## The pressure at which NaI (rock salt) reaches a target volume per atom

At which pressure does the volume per atom of NaI (rock salt) come to 33.376 Å³, within 0.200 Å³? Calculations with r2SCAN in VASP are used to answer this. Calculations are available only at the following settings: 0, 1, 2, 3 and 4 GPa.

Starting at 4 GPa, the result is 28.619 Å³. The next run uses 2 GPa and gives 30.536 Å³. This choice follows from the value so far being too low, since pressure lowers the volume per atom. A linear estimate from the last two runs puts the target at about -1.0 GPa. The closest setting available is 0 GPa, and it gives 33.482 Å³. As this falls within the tolerance, the search is complete.